## Tuning the lattice parameter a of VSiGe (F222) through the share of V replaced by Hf

We seek the share of V replaced by Hf at which VSiGe (F222) attains a lattice parameter a of 4.8971 Å, within 0.0200 Å, using PBEsol calculations in VASP. Calculations are, however, available only at 0, 25, 50, 75 and 100 %, so the answer must be drawn from these settings alone.

The first run, at 75 %, gives 4.9988 Å. To learn how the value responds, a second calculation is carried out at 100 %, the first having come out too high. It yields 5.0788 Å.

Taking the last two results to lie on a straight line gives an estimate of about 43 %, and the run is made at the nearest available setting, 50 %. It gives 4.8935 Å. This agrees with the target of 4.8971 Å to within the tolerance, and the search ends after three runs.